The task is to find the pressure at which SiO2 (rutile) has a basal-plane thermal expansion coefficient at 300 K of 3.9 ×10⁻⁶/K, within 0.1 ×10⁻⁶/K. The runs use PBEsol in VASP 6.6.1. Runs can be made only at 0, 4, 8 and 16 GPa. Settings in between cannot be run.

Start at 0 GPa. Result: 5.2 ×10⁻⁶/K. A value that is too high at an end setting leaves one direction open. The search takes that direction. 4 GPa gives 4.5 ×10⁻⁶/K.

Draw a straight line through the last two results. It meets the target at roughly 7.4 GPa. Next run: 8 GPa, giving 3.9 ×10⁻⁶/K. That meets the tolerance, and the search stops after three runs.